Crystals of two elements: looking for a chosen effective electron mass

The aim is to find, among 11 crystals of two elements, one whose effective electron mass is 0.124 mₑ to within 0.010 mₑ. Each candidate is calculated in turn with TASK, using GPAW. The crystal structures used here had been relaxed beforehand with PBEsol. We already have the band gap for all candidates from earlier calculations. Here they are:

```
candidate           band gap (eV)
ZrO2 (P2_1/c)                4.87
SiO2 (rutile)                7.77
KF (rock salt)              10.07
CdS (wurtzite)               2.72
PtAs2 (Pa-3)                 0.49
PtN2 (Pa-3)                  1.63
AlN (wurtzite)               5.78
SrS (rock salt)              3.94
BaSe (rock salt)             3.35
AlAs (zinc blende)           2.45
CaSe (rock salt)             3.34
```

Past results for crystals of two elements point the way: a larger band gap has mostly come with a larger effective electron mass, and the choice follows from that.

To start, we calculate CdS and get 0.216 mₑ. Being too high, this points towards a smaller band gap. The candidate PtN2, with a band gap of 1.63 eV, gives 0.511 mₑ. The step to PtN2 went against expectations and away from the target. The band gap alone does not decide the outcome, and we continue from here. Being too high, this points towards a smaller band gap. The candidate PtAs2, with a band gap of 0.49 eV, gives 0.120 mₑ. So this is the one, and no further candidates need checking.